The biaxial strain in the plane normal to [111] is sought at which K2S (antifluorite) has a pressure of −0.36 GPa, to within 0.03 GPa. The pressure is calculated with PBEsol using the unnamed code. Runs can be performed at -2.08, -1.25, -0.83, +0.42, +0.83, +1.25, +1.67, +2.08 and +2.5 %, and at no other setting.

A first calculation at +2.5 % gives −0.52 GPa. It is known that stretching a crystal lowers the pressure in it. As the value was too low, the search moved to +0.83 %, and the result was −0.18 GPa. Linear estimation from the last two runs places the target near +1.71 %. The closest available setting, +1.67 %, gives −0.36 GPa. The result agrees with the target of −0.36 GPa within the tolerance, so no further runs were made.

All runs are collected in the following table in the order of execution.

```
strain (%)	pressure (GPa)
2.5	-0.52
0.83	-0.18
1.67	-0.36
```